Density of Ti8C5 (R-3m) as a function of biaxial strain in the (0001) plane

The task for Ti8C5 (R-3m) is to find the biaxial strain in the (0001) plane that brings its density to 4.622 g/cm³, within 0.005 g/cm³, using PBEsol calculations in the unnamed plane-wave code. Of all possible settings, only 0, +0.5, +1 and +1.5 % can be used in a run.

A first run is made at 0 % and gives 4.689 g/cm³. Current result is too high, and stretching a crystal usually lowers its density. That points to +1 %, which comes out at 4.622 g/cm³. Close enough to 4.622 g/cm³. Done after two runs.